Calculations with MACE-MPA-0, carried out in MACE, are used to find the biaxial strain in the (0001) plane that brings the density of Zn2GaCuSe4 (R3m) to 5.02 g/cm³, within 0.01 g/cm³. Runs exist for -1, 0, +1 and +2 % only.

A first calculation at 0 % returns 5.08 g/cm³.

It is known that stretching a crystal usually lowers its density. With the current value too high, the next run uses +2 % and yields 4.96 g/cm³.

Drawing a straight line through the two latest results puts the target near +1.0 %. At +1 %, the nearest setting, the result is 5.02 g/cm³.

Here the result is close enough to 5.02 g/cm³ to fall within the tolerance, which ends the search.